### Reaching a target electron affinity for MoO3 (single layer) by varying the strain along the line at right angles to a shortest lattice vector under uniaxial stress

This section asks which strain along the line at right angles to a shortest lattice vector under uniaxial stress gives MoO3 (single layer) an electron affinity of 6.515 eV, within 0.010 eV. Each run is a PBE calculation in Quantum ESPRESSO 7.5. Runs are only possible at the following settings: -1, -0.5, 0, +0.5 and +1 %.

A first calculation at 0 % yields 6.576 eV. The value is above the target. One run alone cannot tell us the direction, so we try -1 % next and obtain 6.697 eV. A straight line through the last two runs reaches the target at about +0.50 %. The nearest available setting is +0.5 %, which gives 6.518 eV. The result falls within the tolerance, which completes the search in three runs.